The aim is to set the biaxial strain in the (0001) plane so that Ba3SrNb2O9 (P6_3/mmc) reaches a volume per atom of 16.578 Å³, to within 0.020 Å³. Calculations with PBE in Quantum ESPRESSO are used for this. The available settings are -2.25, -1.5, -0.75 and 0 %. No others can be run.

Run one, at 0 %, returns 17.017 Å³. The result so far is too high. Physics gives a guide here: stretching a crystal usually gives it more volume. Following it, we choose -1.5 % and obtain 16.721 Å³.

On a straight line through the last two results, the target lies at about -2.22 %. At -2.25 %, the nearest available setting, we get 16.565 Å³. This is within the tolerance, so the search ends.